## Searching crystals of space group R-3c for a given lattice parameter a

The task is to find, among 8 crystals of space group R-3c, a crystal whose lattice parameter a is 5.227 Å within 0.030 Å. I run vdW-DF-C09 in SIESTA 5.4.2 for one candidate after another. The following table gives the known mean atomic mass of every candidate.

| candidate | mean atomic mass (u) |
|---|---|
| CaCO3 | 20.02 |
| TaCuO3 | 58.50 |
| InF3 | 42.95 |
| AlBO3 | 17.16 |
| NbCuO3 | 40.89 |
| LiNbO3 | 29.57 |
| AlH3 | 7.50 |
| Al2O3 | 20.39 |

For crystals of space group R-3c, a higher mean atomic mass has mostly gone with a larger lattice parameter a in earlier results, and this guides my choice.

I start with Al2O3. The calculation gives 4.811 Å. Too low. The next candidate should have a higher mean atomic mass, so I pick NbCuO3 (40.89 u), which gives 5.190 Å. From a linear estimate through the last two results, I expect the target near a mean atomic mass of 42.89 u. The closest remaining candidate is InF3, at 42.95 u. It yields 5.136 Å. Against the rule of thumb, InF3 takes me further from the target. The mean atomic mass alone does not decide the result, and I go on. I need a higher value, so I go to a crystal with a higher mean atomic mass. For TaCuO3, with 58.50 u, I get 5.210 Å. So this crystal is the one I wanted, and I stop here.